The search determines the thickness of a film with (001) faces at which the ionisation energy of TlCl (rock salt) reaches 5.47 eV to within 0.01 eV, using PBE calculations in Quantum ESPRESSO. The runs are restricted to 6.5, 9.8, 13.1 and 16.3 Å.

The first run, at 9.8 Å, gives 5.59 eV. The result exceeds the target, and a single run fixes no direction, so a trial at 6.5 Å is made, giving 5.64 eV. That step moved away from the target, so the search turns to 16.3 Å, with 5.47 eV. As this lies within the tolerance, no further runs are needed. The search took three runs.

The runs are tabulated below in order of execution.

| thickness (Å) | ionisation energy (eV) |
|---|---|
| 9.8 | 5.59 |
| 6.5 | 5.64 |
| 16.3 | 5.47 |